### Target formation energy within crystals with the half-Heusler structure that contain bismuth

Among 10 crystals with the half-Heusler structure that contain bismuth, one with a formation energy of −0.2756 eV/atom, within 0.0300 eV/atom, is sought. Each candidate gets its own PBE calculation in VASP 6.6.1. Earlier calculations give the volume per atom of every candidate:

| candidate | volume per atom (Å³) |
|---|---|
| CePdBi | 27.00 |
| LiMgBi | 23.50 |
| YPtBi | 25.57 |
| YbPdBi | 25.62 |
| MgNiBi | 20.59 |
| CePtBi | 27.07 |
| DyPdBi | 25.91 |
| YPdBi | 25.40 |
| LaPtBi | 28.19 |
| DyPtBi | 25.96 |

Earlier results for crystals with the half-Heusler structure that contain bismuth show that those with a larger volume per atom mostly have a lower formation energy. This guides the choice.

DyPtBi is calculated first and gives −0.9427 eV/atom. Since the value is too low, MgNiBi is tried next for its smaller volume per atom of 20.59 Å³. It gives −0.2148 eV/atom. The value lies above the target. A larger volume per atom is called for, and LiMgBi, at 23.50 Å³, gives −0.2692 eV/atom. That matches the target of −0.2756 eV/atom within the tolerance. Search done after three runs.